The search seeks, among 10 crystals of space group R32, one with a band gap of 2.23 eV to within 0.20 eV, calculating each candidate in turn with PBE in Quantum ESPRESSO.

The table lists the volume per atom of each candidate as obtained in earlier calculations.

| candidate | volume per atom (Å³) |
|---|---|
| Al3GaO6 | 9.1 |
| SrZrAl2O6 | 10.5 |
| Mg5Pb | 24.0 |
| BaSc2TiO6 | 13.6 |
| ScInO3 | 12.6 |
| MgSiO3 | 8.9 |
| ScAlO3 | 10.3 |
| AlInSe3 | 23.8 |
| ScGaO3 | 11.0 |
| Ni3S2 | 13.5 |

In earlier results for crystals of space group R32, those with a larger volume per atom mostly showed a smaller band gap. Candidates are chosen with this in mind. Starting with ScGaO3, the result is 3.68 eV. Too high, so the search turns to a larger volume per atom, choosing BaSc2TiO6 (13.6 Å³), which gives 2.11 eV. This crystal meets the criterion, and the search concludes after two runs.